Protocol: the biaxial strain in the (001) plane needed for a target strain normal to the plane of NaAlSi2O6 (C2/c)

Using UPET with PET-OMat-S+D3(BJ), I determine at which biaxial strain in the (001) plane the strain normal to the plane of NaAlSi2O6 (C2/c) is 0.8 %, to within 0.1 %. I can run the calculations only at the following settings: -1.5, -0.75, +0.75 and +1.5 %.

I begin with a run at +0.75 % and obtain -0.4 %. The result so far is too low. Since a crystal that is stretched in a plane usually gets thinner across it, I move to -1.5 %, which gives 0.8 %. This is within the tolerance, so I stop here.